Calculations with PBEsol+D3(BJ) in VASP 6.6.1 are run on one candidate at a time to find which of 8 crystals of space group P-6m2 has a density of 4.0 g/cm³, within 0.1 g/cm³.

For every candidate, the mean atomic mass is known in advance and is listed in the following table.

```
candidate  mean atomic mass (u)
ZnIn2SnO6                  51.0
KCdHCO3                    30.4
ZnSnN2                     53.0
ZnGeN2                     41.5
ZnIn2GeO6                  46.4
ZnIn2SiO6                  41.9
KCdCO3F                    32.9
CdSiN2                     42.1
```

Among crystals of space group P-6m2, earlier results indicate that a higher mean atomic mass mostly goes with a higher density, so the search was steered by the mean atomic mass of each candidate.

1. For ZnIn2SiO6, the first crystal tried, the result is 6.1 g/cm³.
2. To bring the value down, the search turns to KCdHCO3, which has a lower mean atomic mass of 30.4 u. Its result is 3.9 g/cm³.

That result matches the target of 4.0 g/cm³, so this crystal is the one that was sought.